The task is to find, among 10 crystals of space group R32, a crystal with a formation energy of −1.269 eV/atom, to within 0.100 eV/atom. Each candidate is calculated separately with PBEsol in VASP 6.6.1.

The mean atomic mass of every candidate is already known and is listed below.

| candidate | mean atomic mass (u) |
|---|---|
| RhRu5 | 101.38 |
| SrZrAl2O6 | 32.88 |
| BaFe2SnO6 | 46.37 |
| ScInO3 | 41.55 |
| V2Al3As3 | 50.95 |
| CoNi2Rh3 | 80.84 |
| CrMo2N3 | 47.65 |
| Ni3Se2 | 66.80 |
| Ni6BiSb5 | 97.49 |
| LaScAl2O6 | 33.38 |

The search is guided by earlier results for crystals of space group R32: where the mean atomic mass is higher, the formation energy is mostly higher too.

The search begins with CrMo2N3, which gives −0.630 eV/atom. We need a lower value and therefore a lower mean atomic mass. The next candidate, LaScAl2O6 (33.38 u), yields −3.330 eV/atom. A straight line through the last two results puts the target at a mean atomic mass of about 44.27 u. Of those left, BaFe2SnO6 comes nearest (46.37 u), and it gives −1.619 eV/atom. The search ends without a match. Based on the results so far and the search rule, the wanted crystal should have a mean atomic mass between 46.37 u and 47.65 u, but none of the untried candidates falls in that range. The closest result came from BaFe2SnO6, with −1.619 eV/atom.